Task: find which of 15 films with (10-10) faces had a surface energy of 1.93 J/m², within 0.10 J/m². The surface energy was calculated with PBE in CP2K 2026.2, one candidate at a time. The table below records the mean nearest-neighbour distance of the candidates, taken from earlier calculations.

| candidate | crystal structure | film | mean nearest-neighbour distance (Å) |
|---|---|---|---|
| TiWN2(10-10) | P-3m1 | 7.3 Å | 2.083 |
| TiMoN2(10-10) | P-3m1 | 9.8 Å | 2.090 |
| HgSe(10-10) | P3_221 | 4.9 Å | 2.634 |
| PtPb(10-10) | NiAs type | 15.2 Å | 2.825 |
| InN(10-10) | wurtzite | 12.3 Å | 2.145 |
| CdTe(10-10) | wurtzite | 12.1 Å | 2.820 |
| NiS(10-10) | NiAs type | 11.9 Å | 2.345 |
| AlN(10-10) | P6_3/mmc | 8.6 Å | 1.891 |
| NbN(10-10) | NiAs type | 7.7 Å | 2.159 |
| AlNi(10-10) | R-3m | 5.5 Å | 2.422 |
| NiSb(10-10) | NiAs type | 6.9 Å | 2.550 |
| HfTa2C3(10-10) | P-3m1 | 11.0 Å | 2.111 |
| Sc(10-10) | hcp | 8.6 Å | 3.135 |
| TaN(10-10) | P-62m | 16.6 Å | 2.082 |
| WN(10-10) | wurtzite | 7.5 Å | 1.977 |

Guide for the choice: in earlier results for films with (10-10) faces, those with a larger mean nearest-neighbour distance mostly had a lower surface energy.

A first calculation on Sc(10-10) gave a surface energy of 1.22 J/m².

To bring the value up toward the target, a smaller mean nearest-neighbour distance was tried: PtPb(10-10), at 2.825 Å, which gave 0.65 J/m².

The run on PtPb(10-10) did not follow the rule of thumb and took the result away from the target. Other factors besides the mean nearest-neighbour distance were at work. The search went on. Since the value was too low, the next candidate needed a smaller mean nearest-neighbour distance. NiS(10-10), at 2.345 Å, was run and gave 0.50 J/m².

The result for NiS(10-10) moved away from the target, against the rule of thumb, so the mean nearest-neighbour distance was not all that counted. The search went on. Result too low. Moved to a smaller mean nearest-neighbour distance with WN(10-10) (1.977 Å): 1.35 J/m².

Too low, so a crystal with a smaller mean nearest-neighbour distance was taken next: AlN(10-10) (mean nearest-neighbour distance 1.891 Å). It gave 1.86 J/m².

The value fell within the tolerance, so the search ended with this crystal.